For Ga2HgSe4 (I-4), the question was at which biaxial strain in the (001) plane its density would equal 6.06 g/cm³, to within 0.01 g/cm³. Runs with PBEsol in GPAW were made to answer it. The calculations were restricted to the settings -2, -1, 0, +1 and +2 %, and no other values were accessible.

The search began at -2 %, which gave 6.23 g/cm³.

Because stretching a crystal usually lowers its density, and the value obtained so far was too high, the appropriate next setting was -1 %. It gave 6.17 g/cm³.

A linear estimate from the last two runs put the target at about +0.8 %, so the next run was made at the nearest available setting, +1 %. It gave 6.06 g/cm³.

This was within the tolerance, and the search ended there.